## Which pressure gives Ca2TaBiO6 (I4/m) the minimum direct gap we want?

For Ca2TaBiO6 (I4/m), which pressure gives a minimum direct gap of 2.422 eV, within 0.008 eV? I find out by running LDA calculations in SIESTA 5.4.2. Runs are available at 0, 2.5, 5 and 10 GPa and at no other setting.

I start at 0 GPa and get 2.460 eV.

My first run already used a setting at one end of the range, and its value came out too high. That leaves only settings on one side, so I try 5 GPa next. It gives 2.385 eV.

I fit a straight line to the last two runs and read off about 2.5 GPa. The run at 2.5 GPa, the nearest available setting, gives 2.424 eV.

That is within the tolerance, which ends the search.

The table below lists all the runs I have just described, in the order in which I made them.

| pressure (GPa) | minimum direct gap (eV) |
|---|---|
| 0 | 2.460 |
| 5 | 2.385 |
| 2.5 | 2.424 |